Search over share of As replaced by Sb for a target lattice parameter c of MgGeAs2 (I-42d)

For MgGeAs2 (I-42d), the share of As replaced by Sb is varied until the lattice parameter c is within 0.05 Å of 12.17 Å. All runs use HSE06 in VASP 6.6.1. The data set contains runs at 0, 25, 50, 75 and 100 % and at no other settings.

The first run, at 0 %, gives 11.11 Å.
After the first run, at a boundary setting, the value fell short of the target. The search continues on the one remaining side with 25 %, which yields 11.35 Å.
The previous step was too small. Going further, to 50 %, gives 11.65 Å.
A linear estimate based on the last two runs gives 93 %. The closest available setting is 100 %. It yields 12.16 Å.
The result matches 12.17 Å within the tolerance. The search ends after four runs.